Using PBEsol in the unnamed code, we look for the biaxial strain in the (001) plane that brings the mean nearest-neighbour distance of Rh (fcc) to 2.6175 Å, with a tolerance of 0.0040 Å. The available settings are limited to -3, -2, -1 and 0 %.

The first calculation is done at 0 %. It comes out at 2.6731 Å.

Our current value is too high, and stretching a crystal usually moves its atoms apart. The search therefore moves to −1 %, which gives 2.6464 Å.

From a straight line through the previous two runs, the estimate is about −2.1 %. The next run is at −2 %, as near to it as we can get, giving 2.6196 Å.

This lies within the tolerance around the target of 2.6175 Å, and the search stops after three runs.

For reference, here are all of these runs again, in the order they were carried out.

\begin{tabular}{lr}
\hline
strain (\%) & mean nearest-neighbour distance (Å) \\
\hline
0 & 2.6731 \\
-1 & 2.6464 \\
-2 & 2.6196 \\
\hline
\end{tabular}